# A screen of crystals that contain beryllium by band gap

Among 8 crystals that contain beryllium, the search looks for one with a band gap of 1.22 eV (within 0.30 eV). Each candidate is calculated separately with PBEsol+D3(BJ) in VASP 6.6.1. For each candidate, the mean nearest-neighbour distance is already known from previous calculations. These values are listed below.

```
candidate,mean nearest-neighbour distance (Å)
BeO (wurtzite),1.637
LiBeP (P4/nmm),2.292
BeO (zinc blende),1.638
ZnBeS2 (P-4m2),2.150
BeO (rock salt),1.800
BeO (P4_2/mnm),1.609
LiBeAs (P4/nmm),2.382
BeGeAs2 (I-42d),2.269
```

Among crystals that contain beryllium, earlier results suggest that the band gap mostly falls as the mean nearest-neighbour distance rises. The search uses this to choose the next candidate.

The search begins with ZnBeS2, which gives 2.87 eV. To bring the result down, the search picks a crystal with a larger mean nearest-neighbour distance: LiBeP (2.292 Å). It gives 1.03 eV. This crystal fits the search, and no further candidates are needed.